## The biaxial strain in the (100) plane required for a set mean nearest-neighbour distance in BaSrTi2O6 (P4/mmm)

Problem: find the biaxial strain in the (100) plane for which the mean nearest-neighbour distance of BaSrTi2O6 (P4/mmm) equals 2.1389 Å within a tolerance of 0.0007 Å. Calculations use rigid-ion Morse in LAMMPS. Consider only -0.75, 0, +0.75 and +1.5 %, since runs at any other setting are not possible here.

A first calculation at 0 % gives 2.1342 Å.

The current result is too low. It is known that stretching a crystal usually moves its atoms apart. The search therefore moves to +0.75 %, which gives 2.1389 Å. The tolerance is satisfied, and the search is complete.